The task here is to find the biaxial strain in the (001) plane at which the density of Fe3Co2Ni (P4/mmm) comes to 8.157 g/cm³, within 0.007 g/cm³. We answer it by calculation with MEAM in LAMMPS. Only a discrete set of settings can be examined here, namely -3, -1.5, 0, +1.5 and +3 %.

The search starts at 0 %, where the calculation gives 8.202 g/cm³. The value so far is too high. Since stretching a crystal usually lowers its density, the next setting lies on the side that corrects this, and it is +3 %. It gives 8.097 g/cm³. The last two runs, joined by a straight line, point to roughly +1.3 %. At +1.5 %, the nearest available setting, the result is 8.155 g/cm³. That is within the tolerance, and the search stops here.